Sc2GaInSe6 (R3): minimum direct gap against biaxial strain in the (0001) plane

Runs with PBE in CP2K are used to find the biaxial strain in the (0001) plane at which Sc2GaInSe6 (R3) reaches a minimum direct gap of 0.539 eV. A deviation of up to 0.006 eV is accepted. Structure relaxation was done separately, with PBEsol. We can run at -2, -1, 0, +1 and +2 %. No other settings are possible.

At -1 %, the first run yields 0.446 eV.

Too low so far. To find the direction, we try -2 %. The result is 0.409 eV.

Wrong direction. The next run goes to the other side, at 0 %, and yields 0.481 eV.

Drawing a straight line through the last two results gives about +1.6 %. The nearest setting we can use is +2 %. There the value is 0.538 eV.

This is close enough to the target of 0.539 eV. The search is complete.